Goal: find which of 14 crystals that contain germanium has a maximum zone-centre phonon frequency without LO shift of 393.16 cm⁻¹, within 20.00 cm⁻¹. We calculate the maximum zone-centre phonon frequency without LO shift one candidate at a time with PBE in VASP.

The table lists the volume per atom of every candidate, taken from earlier calculations.

```
candidate     structure  volume per atom (Å³)
Ge4Sn               R3m                  26.3
SiGe4Sn            P3m1                  25.2
TiGe          rock salt                  17.5
SiGe3O8              C2                  15.6
ZrTiGe2            Amm2                  17.9
GePb3             P-4m2                  38.5
SiGe              P-3m1                  22.0
SiGe        zinc blende                  21.9
CeNi2SiGe          I4mm                  16.1
AuGe2SbTe5         P3m1                  28.1
NbGe2Sn           P-4m2                  28.2
Si2Ge3Sn         Pmn2_1                  24.4
Ge7Sn              P3m1                  25.4
ZrGeO4             P2_1                  11.0
```

The choice follows a trend from earlier results: in crystals that contain germanium, the volume per atom and maximum zone-centre phonon frequency without LO shift mostly move in opposite directions, so a larger volume per atom points to a lower maximum zone-centre phonon frequency without LO shift.

Ge7Sn goes first, with a maximum zone-centre phonon frequency without LO shift of 266.07 cm⁻¹. The result lies below the target. Next is SiGe (zinc blende), whose volume per atom is smaller (21.9 Å³), and it yields 399.11 cm⁻¹. This crystal is the one the search looks for, so it stops here.